A search among crystals that contain germanium for a given density

The target is a density of 10.12 g/cm³, within 0.20 g/cm³. There are 11 crystals that contain germanium to choose from. Each is calculated in turn with PBE in VASP 6.6.1. All candidates have a known mean atomic mass. The table gives these values.

| candidate | structure | mean atomic mass (u) |
|---|---|---|
| SiGeS3 | P-6m2 | 39.4 |
| GeH2 | fluorite | 24.9 |
| GeSb2 | P6/mmm | 105.4 |
| Ca7Ge | Fm-3m | 44.1 |
| Sc4GeSe | P4/m | 55.2 |
| HfTi2Ge3 | P4/mmm | 82.0 |
| Ge4N | P6/mmm | 60.9 |
| WGe3 | P4/mmm | 100.4 |
| Zn2GeN3 | P6/mmm | 40.9 |
| Ga2GeSe3 | P-4m2 | 74.8 |
| HoGeF4 | Cmmm | 52.3 |

We choose candidates using a trend in earlier results for crystals that contain germanium. In these, the density is mostly higher when the mean atomic mass is higher. HoGeF4 is the first candidate. It gives 4.36 g/cm³. This is too low, so the next candidate has a higher mean atomic mass: WGe3, with 100.4 u. It gives 10.01 g/cm³. The value fits the target within the tolerance. The search ends after two runs.